## Finding the biaxial strain in the (001) plane at which TiSi2C3 (I-4m2) reaches a target phonon-limited electron mobility at 300 K in the strained plane

We want the biaxial strain in the (001) plane at which TiSi2C3 (I-4m2) has a phonon-limited electron mobility at 300 K in the strained plane of 163.01 cm²/(V s), give or take 5.00 cm²/(V s). To find it we run PBEsol calculations with Quantum ESPRESSO 7.5. The mobility also draws on other calculations: HSE06 bands from VASP, and GGA electron–phonon couplings from Quantum ESPRESSO. What we have to work with is a fixed set of settings, namely 0, +1, +2 and +3 %.

Our opening run at +1 % yields 113.02 cm²/(V s). The value falls short, and with only one point we don't know which way to go. A second run at 0 % gives 96.45 cm²/(V s).

Since the value moved away from the target, we go to the other side, at +2 %, and the result is 164.03 cm²/(V s). That result is within the tolerance, and the search ends. Interpolated between the runs, the setting for exactly 163.01 cm²/(V s) would be about +1.98 %.